## Tuning the minimum optical phonon frequency of Al2Pt (antifluorite) by biaxial strain in the (110) plane

This search aimed to find the biaxial strain in the (110) plane that brings the minimum optical phonon frequency of Al2Pt (antifluorite) to 209.64 cm⁻¹, within 1.00 cm⁻¹. All runs used PET-OMAD-S in UPET. Runs were only possible at 0, +1.5, +3 and +4.5 %.

At +3 %, the first calculation gave 214.94 cm⁻¹.
Too high. With only one point the direction was unclear, so we ran a second calculation at 0 %, which gave 239.35 cm⁻¹.
Wrong direction. We switched to the other side with a run at +4.5 %, which gave 210.20 cm⁻¹.
This was within the tolerance, so the search ended after three runs.

The following table lists the runs in the order in which they were done.

```
strain (%)  min. optical phonon at Γ (cm⁻¹)
3                                    214.94
0                                    239.35
4.5                                  210.20
```